Matching the volume per atom of Ru (hcp) to a goal through the biaxial strain in the (10-10) plane

We want to find the biaxial strain in the (10-10) plane at which Ru (hcp) has a volume per atom of 13.47 Å³, give or take 0.06 Å³. To find it, we run GFN1-xTB calculations in tblite. The available settings are limited to -3, -1.5, 0, +1.5 and +3 %.

The first calculation is done at 0 %. It comes out at 14.07 Å³.

Our current value is too high, and stretching a crystal usually gives it more volume. The search therefore moves to −1.5 %, which gives 13.76 Å³.

A linear estimate from the last two runs points to about −2.9 %. The nearest setting we can use is −3 %, and it gives 13.49 Å³.

That is within the tolerance, so the search ends here.